This search looks among 10 crystals that contain molybdenum for a density of 8.286 g/cm³ within 0.100 g/cm³. Candidates are taken one by one, and each is calculated with PBE+D3(BJ) in VASP.

Each candidate is listed with its mean atomic mass, which is known beforehand.

```
candidate,structure,mean atomic mass (u)
WMo3Te7S,Pm,116
ReMoTe2S2,Pm,100
V2MoSiO10,P-4,28
ReMoP2Cl2,Cm,69
WMoSe4,P-3m1,99
MoS2,R-3m,53
Mo4TeSeS6,Pm,65
Nb2WMoSe8,Pmm2,91
Mo3Te2Se3S,Cm,90
W3MoTe5Se3,Pm,127
```

Earlier results for crystals that contain molybdenum show that those with a higher mean atomic mass mostly have a higher density, and we use this to guide the choice.

1. ReMoP2Cl2 is the first candidate. Its result is 6.571 g/cm³.
2. The result is too low. Going to a higher mean atomic mass leads us to ReMoTe2S2 (mean atomic mass 100 u), with a result of 8.022 g/cm³.
3. This is too low, so we move to a crystal with a higher mean atomic mass: WMo3Te7S, with 116 u. It gives 8.204 g/cm³.

This matches the target of 8.286 g/cm³ within the tolerance, so this crystal is the one we were looking for, found after three runs.